The question here is at which pressure the volume per atom of TlGeN2 (P6_3/mmc) reaches 15.603 Å³, within 0.060 Å³, and we answer it with PET-MAD-S 1.6 calculations in UPET. Only the settings 0, 1.5, 3 and 6 GPa are available for runs, so the search is limited to these.

Starting from 0 GPa, the result is 16.246 Å³. Our current value is too high. Physics points the way here: pressure lowers the volume per atom. Following that, we moved to 1.5 GPa and obtained 15.878 Å³.

Fitting a straight line through the two most recent results gives about 2.6 GPa, and the nearest setting, 3 GPa, yields 15.589 Å³. That is close enough to the target of 15.603 Å³, and no further runs are needed.